Control of the pressure to set the mean nearest-neighbour distance of AlW2N3 (Immm)

At which pressure does AlW2N3 (Immm) attain a mean nearest-neighbour distance of 2.020 Å (tolerance 0.002 Å)? This is addressed with PET-MAD-S 1.6 calculations performed in UPET. Calculations are available only at the following settings: 0, 4, 8, 12 and 16 GPa.

Starting at 0 GPa, the calculation returns 2.030 Å. It is known that pressure usually brings the atoms closer together. As the value so far is too high, the search moves to 4 GPa, which gives 2.021 Å. The target of 2.020 Å is thus reached within tolerance after two runs.